## Finding the biaxial strain in the (100) plane that gives ZrHfTi2O8 (C222) a chosen band gap

Let me now determine at which biaxial strain in the (100) plane the band gap of ZrHfTi2O8 (C222) equals 2.221 eV to within 0.002 eV. I calculate it with PBE, running VASP. Keep in mind that the only settings I am able to compute are -2, -1, 0, +1 and +2 %.

To start, I take 0 % and get 2.208 eV. Too low, then. I do not yet know which way to move, so I try +1 %, which gives 2.222 eV. That is within the tolerance, so I stop here. An interpolation between the runs puts the exact value of 2.221 eV at about +0.93 %.